## Screening of crystals that contain tin for a set band gap

Which of 9 crystals that contain tin has a band gap of 4.87 eV, within 0.10 eV? The band gap is calculated with evGW@r2SCAN in VASP, one candidate at a time. Structures used here come from an earlier relaxation with HSE06. Below, the known mean atomic mass is given for each candidate.

```
candidate,structure,mean atomic mass (u)
Cd2SnO4,Pbam,58
Si3Ge4SnC8,Fmm2,37
SnS2,I-42d,61
Si3Sn3N8,C2,39
Li8SnPbO8,Amm2,28
SiGe2SnC4,I2_12_12_1,43
ZnSnAsP,I2_12_12_1,72
Li8SiSnO8,Amm2,18
Cd4SiSnO8,P2/m,52
```

Among crystals that contain tin, a higher mean atomic mass has mostly gone with a smaller band gap in earlier results. The search uses this as a guide.

Starting with ZnSnAsP, the band gap comes out as 1.18 eV. Si3Sn3N8 follows, as its mean atomic mass of 39 u is lower and the last result was too low. The result is 3.15 eV. Too low. Next comes Li8SnPbO8, whose mean atomic mass is lower at 28 u, and it gives 4.87 eV. The search is complete, since this crystal's result is within the tolerance.